# A crystal with a chosen Young's modulus from among crystals that contain silver

This search covers 11 crystals that contain silver and targets a Young's modulus of 50.54 GPa within 4.00 GPa. The Young's modulus is calculated for each candidate in turn, with MACE-MPA-0 in MACE 0.3.16. The table below lists the volume per atom for every candidate, taken from earlier calculations.

| candidate | volume per atom (Å³) |
|---|---|
| Zn3Ag3GeSn (Pm) | 18.183 |
| Zr4CoAg (I422) | 20.023 |
| Ag3Pd (Cu3Au type) | 17.241 |
| AlAgPt2W12 (P2/m) | 15.700 |
| Ba2NaCu2AgO4 (P-1) | 18.996 |
| AgPdSn8 (C222) | 25.513 |
| In3AgSb2Se2 (P-4m2) | 32.619 |
| Co7Ag2Sn3 (P3m1) | 14.612 |
| RbCuAgBr4 (P4/nmm) | 36.013 |
| NiCuAgSn (F-43m) | 15.396 |
| Mn2NiAg (P4/mmm) | 14.575 |

For crystals that contain silver, earlier results suggest that the Young's modulus is mostly lower where the volume per atom is larger, and the search follows this trend. Co7Ag2Sn3 comes first, and its Young's modulus is 57.76 GPa. The value is above the target. The next candidate should have a larger volume per atom. NiCuAgSn has 15.396 Å³, and it gives 70.41 GPa. Against expectation, NiCuAgSn moved the result away from the target. The volume per atom is clearly only part of the picture, and we continue. To bring the value down, the search moves to a larger volume per atom and takes Ag3Pd (17.241 Å³), which gives 97.22 GPa. For Ag3Pd, the value went the wrong way despite its volume per atom, which shows that other factors matter too. The search goes on. To bring the value down, the search moves to a larger volume per atom and takes Zr4CoAg (20.023 Å³), which gives 48.38 GPa. This crystal is the one we were looking for, and the search ends here after four runs.